To find the pressure at which the volume per atom of PbF2 (fluorite) comes to 16.084 Å³ within 0.100 Å³, we ran PBEsol calculations in Quantum ESPRESSO 7.5. Runs were only possible at 0, 5, 10, 15 and 20 GPa.

The search began at 0 GPa. The result was 17.044 Å³. Because pressure lowers the volume per atom and the last result was too high, the next setting followed directly: 5 GPa. Its run gave 16.099 Å³. This was close enough to 16.084 Å³, which ended the search after two runs.